The task: find, among 11 crystals that contain cobalt, a crystal whose maximum zone-centre phonon frequency without LO shift comes within 20.00 cm⁻¹ of 286.70 cm⁻¹. The unnamed code computes one candidate after the other with PBE.

The search can draw on the mean atomic mass, known for all candidates and listed below.

| candidate | structure | mean atomic mass (u) |
|---|---|---|
| Fe2Co3Pt | Cmmm | 80.59 |
| Ba2CoMoO6 | Fm-3m | 52.55 |
| CoSO4 | Cmcm | 25.83 |
| CoNiAs2 | P-3m1 | 66.87 |
| GaCoCuAs | Pmn2_1 | 66.78 |
| AlCo | R-3m | 42.96 |
| Al2Co | I4/mmm | 37.63 |
| CoW2Si | F-43m | 113.67 |
| VCo2Si | Heusler | 49.22 |
| NbAlCo2 | P4/mmm | 59.44 |
| LiAl2Co | Heusler | 29.96 |

In earlier results for crystals that contain cobalt, candidates whose mean atomic mass is higher mostly have a maximum zone-centre phonon frequency without LO shift that is lower. This guides which one the search tries. For CoW2Si, the first candidate, the calculation returns 259.14 cm⁻¹. Too low. We turn to Fe2Co3Pt, whose mean atomic mass is lower at 80.59 u, and obtain 279.89 cm⁻¹. This crystal fits the target, and the search finishes after two runs.